Task: find the pressure at which the volume per atom of NbAlO4 (P-4m2) reaches 10.23 Å³ within 0.02 Å³, using MACE-MPA-0 calculations in MACE 0.3.16. The calculations can be run at 0, 2, 4, 6 and 8 GPa and at no other setting.

The run at 2 GPa comes out at 10.11 Å³. Pressure lowers the volume per atom. With the value too low, the search moves to 0 GPa, which gives 10.22 Å³. This matches 10.23 Å³ within the tolerance. The search ends after two runs.